### Finding the biaxial strain in the (0001) plane at which SiO2 (P3_221) reaches a target volume per atom

We sought the biaxial strain in the (0001) plane at which the volume per atom of SiO2 (P3_221) reaches 13.2 Å³, within 0.1 Å³, using r2SCAN calculations in VASP 6.6.1. Within this study, runs can be made at -2.4, -1.2, 0, +1.2 and +2.4 % and at no other setting.

A first calculation at 0 % results in 12.7 Å³. At this stage the result was too low. It is known that stretching a crystal usually gives it more volume, so +2.4 % was chosen next, giving 13.2 Å³. Since this result is within the tolerance, no further runs were needed. In total, the search took two runs.